The shear modulus of In4SbAsP2 (Pmm2) depends on the share of In replaced by Al. The setting at which it reaches 35 GPa, within 1 GPa, is located here by calculations with PET-MAD-S 1.6+D3(BJ) in UPET. The available settings are restricted to 0, 25, 50, 75 and 100 %, and no intermediate values can be computed.

The initial run is made at 0 %. It gives 26 GPa. The first run used a setting at one end of the available range, and its result was too low. Only settings on one side therefore remain, and the next run uses 25 %, which gives 30 GPa.

According to a straight line through the last two points, the target lies at about 56 %. Of the available settings, 50 % is nearest. It yields 32 GPa. The previous step was in the correct direction but insufficient. Continuing to 75 % gives 35 GPa. The result is thus close enough to the target, and the search is complete after four runs.